**Dependence of the mean nearest-neighbour distance of MgRh6P4 (P-6m2) on biaxial strain in the (0001) plane**

The question addressed was at what biaxial strain in the (0001) plane the mean nearest-neighbour distance of MgRh6P4 (P-6m2) would be 2.428 Å, with a tolerance of 0.002 Å. It was answered by a series of PET-MAD-S 1.6 calculations in UPET 0.3.1. No settings other than -1, 0, +1 and +2 % could be used for the runs.

The initial setting was −1 %, for which 2.382 Å was obtained. The current value was too low, and because stretching a crystal usually moves its atoms apart, the search turned to the side this implied. At +1 % the result was 2.418 Å. A straight line through the last two results reached the target at about +1.6 %. The nearest available setting was +2 %, which gave 2.427 Å. This value satisfied the tolerance set for the target, and the search finished after three runs in total.